# Which of the films that contain zinc has the wanted ionisation energy?

Among 11 films that contain zinc, which one reaches an ionisation energy of 5.741 eV within 0.030 eV? The ionisation energy is calculated for a single candidate at a time, using PBE in VASP. The following table summarises what earlier calculations tell us about the band gap of each candidate.

| candidate | crystal structure | film | band gap (eV) |
|---|---|---|---|
| Zn3Be3Se2S4(010) | Cm | 5.6 Å | 2.33 |
| ZnCdO2(010) | Pmc2_1 | 6.1 Å | 0.95 |
| Li3Zn2SbO6(010) | C2/m | 4.6 Å | 2.08 |
| ZnWO4(001) | P2/c | 7.5 Å | 2.74 |
| ZnGeAs2(110) | I-42d | 6.1 Å | 0.17 |
| MgZn4Te5(11-20) | R3m | 8.8 Å | 1.84 |
| ZnCdSe2(11-20) | R3m | 12.6 Å | 1.31 |
| MgZn4Se4S(11-20) | R3m | 8.1 Å | 2.09 |
| MgZn3SeS3(11-20) | R3m | 7.9 Å | 2.46 |
| MgZn2CdTe4(010) | Cm | 9.0 Å | 1.77 |
| ZnHgO2(11-20) | P3m1 | 3.4 Å | 1.88 |

To choose the next candidate, we rely on a trend seen in earlier results for films that contain zinc: a larger band gap mostly comes with a higher ionisation energy.

The first candidate is Zn3Be3Se2S4(010), and its ionisation energy comes out as 6.202 eV.

Too high, so we move to a smaller band gap and try MgZn4Te5(11-20) (1.84 eV). Its result is 5.341 eV.

Drawing a straight line through the last two points, we expect the target at a band gap of roughly 2.07 eV. Li3Zn2SbO6(010), with 2.08 eV, is nearest among those left. Its result is 5.454 eV.

The value is too low. MgZn4Se4S(11-20) has a larger band gap, namely 2.09 eV, so it comes next, giving 5.870 eV.

The results so far and the rule that guided the search indicate that the crystal we are after should have a band gap between 2.08 eV and 2.09 eV. None of the untried candidates falls in that range, so the search ends here without a match. The closest result was that of MgZn4Se4S(11-20), at 5.870 eV.